Here we look for a crystal with a maximum zone-centre phonon frequency without LO shift of 511 cm⁻¹, within 7 cm⁻¹, among 8 crystals of the CdI2 type. One candidate at a time is calculated with PBE using Quantum ESPRESSO.

Before we start, let's look at the mean nearest-neighbour distance of each candidate, as found in earlier calculations.

| candidate | mean nearest-neighbour distance (Å) |
|---|---|
| SrSi2 | 2.679 |
| Li2F | 2.042 |
| SrGe2 | 2.800 |
| Ag2F | 2.503 |
| CaGe2 | 2.729 |
| BaSi2 | 2.736 |
| NaGe2 | 2.725 |
| Co2Rh | 2.511 |

Among crystals of the CdI2 type, those with a larger mean nearest-neighbour distance have mostly shown a lower maximum zone-centre phonon frequency without LO shift in earlier results. That rule guides the choice here.

The first candidate is SrSi2, and its maximum zone-centre phonon frequency without LO shift comes out as 402 cm⁻¹.

That falls short, so the next candidate is Ag2F, with a smaller mean nearest-neighbour distance of 2.503 Å. Its result is 234 cm⁻¹.

This time the rule of thumb did not hold: Ag2F took us further from the target. Clearly the mean nearest-neighbour distance is not the only factor, so we go on. Because the result is too low, we choose Li2F, whose mean nearest-neighbour distance of 2.042 Å is smaller. Its result is 514 cm⁻¹.

This is the crystal we were looking for, so the search is finished.